## Target minimum direct gap among crystals of three elements

PBEsol calculations in Quantum ESPRESSO 7.5, one candidate at a time, seek a minimum direct gap of 1.10 eV (within 0.10 eV) among 13 crystals of three elements. Structures had been relaxed with LDA before these calculations. The mean atomic mass of each candidate is already known:

| candidate | structure | mean atomic mass (u) |
|---|---|---|
| Zr3HfO8 | C222 | 48.3 |
| ZrSnO3 | cubic perovskite | 51.6 |
| Mg2ZnO3 | P-3m1 | 27.0 |
| TaNbN2 | Imm2 | 75.5 |
| Mg3ZnO4 | P3m1 | 25.3 |
| MgZnO2 | Cmmm | 30.4 |
| Ga3As2P | Imm2 | 65.0 |
| Zr3GeO8 | Pmm2 | 39.5 |
| KNaH2 | P4/mmm | 16.0 |
| Ga3AsP2 | Imm2 | 57.7 |
| K5TeCl3 | P-62m | 47.7 |
| HfSnO4 | Cmmm | 60.2 |
| Mg2CdO3 | P-3m1 | 34.8 |

In earlier results for crystals of three elements, the minimum direct gap is mostly smaller where the mean atomic mass is higher. Candidates are chosen accordingly.

First candidate: Mg2CdO3, giving 2.34 eV. The result is too high, so Ga3AsP2 follows, with a higher mean atomic mass of 57.7 u. It yields 1.49 eV. A straight line through the last two points calls for a mean atomic mass of about 68.2 u. Ga3As2P, whose mean atomic mass is 65.0 u, comes nearest and gives 1.04 eV. The result is within the tolerance, and this crystal is the one sought.